Among 9 crystals of space group R-3m that contain oxygen, the task is to find one with a band gap of 1.7 eV, within 0.2 eV. The band gap is calculated with WC in Elk 10.4.9, one candidate at a time. Structural relaxation was done in advance with PBEsol, and these calculations start from the relaxed structures.

Below is a table of the candidates and their known mean atomic mass.

| candidate | mean atomic mass (u) |
|---|---|
| CoAgO2 | 50 |
| Hf2NO | 97 |
| BaPbO2 | 94 |
| LiAlO2 | 16 |
| KLaO2 | 53 |
| Na2Li2SO | 18 |
| Nb2NO | 54 |
| Na2Li2TeO | 34 |
| LiRhO2 | 35 |

Earlier results for crystals of space group R-3m that contain oxygen show that those with a higher mean atomic mass mostly have a smaller band gap. This guides the choice of candidates.

Starting with Na2Li2TeO, the calculated band gap is 0.6 eV.

Since the value is too low, the next choice is Na2Li2SO, with a lower mean atomic mass of 18 u. The result is 1.8 eV.

With this result, the search for a crystal near 1.7 eV is complete.